Matching a chosen Young's modulus within crystals that contain aluminium

Aim: among 10 crystals that contain aluminium, find one with a Young's modulus of 79.7 GPa, within 3.0 GPa. Candidates are calculated one by one with LDA in CP2K 2026.2. The formation energy of every candidate is already known from earlier calculations. The values are these.

```json
[
  {"candidate": "AlSbTe2Se", "structure": "R3m", "formation energy (eV/atom)": -0.3383},
  {"candidate": "Al3AsP2", "structure": "I-4m2", "formation energy (eV/atom)": -0.5850},
  {"candidate": "AlP", "structure": "zinc blende", "formation energy (eV/atom)": -0.6386},
  {"candidate": "AlSb", "structure": "zinc blende", "formation energy (eV/atom)": -0.1984},
  {"candidate": "AlGa2SbAs2", "structure": "Imm2", "formation energy (eV/atom)": -0.2745},
  {"candidate": "Al4SbAs3", "structure": "Pm-3m", "formation energy (eV/atom)": -0.1492},
  {"candidate": "Al2InSb2As", "structure": "Cm", "formation energy (eV/atom)": -0.2270},
  {"candidate": "Al4Sb3As", "structure": "P3m1", "formation energy (eV/atom)": -0.2377},
  {"candidate": "Al3PN2", "structure": "Imm2", "formation energy (eV/atom)": -1.1987},
  {"candidate": "AlAs", "structure": "zinc blende", "formation energy (eV/atom)": -0.5013}
]
```

In earlier results for crystals that contain aluminium, the Young's modulus was mostly lower where the formation energy was higher. This rule, limited to crystals that contain aluminium, informs the selection. Al3PN2 is calculated first and gives 214.2 GPa. That is too high, so next comes a crystal with a higher formation energy: AlGa2SbAs2, at -0.2745 eV/atom. It gives 99.7 GPa. Above the target, so the search moves to a higher formation energy. Al4SbAs3, with -0.1492 eV/atom, gives 57.9 GPa. A straight line through the last two results puts the target at a formation energy of about -0.2145 eV/atom. Of those left, Al2InSb2As comes nearest (-0.2270 eV/atom) and gives 78.8 GPa. Having found the crystal that meets the target, the search stops after four runs.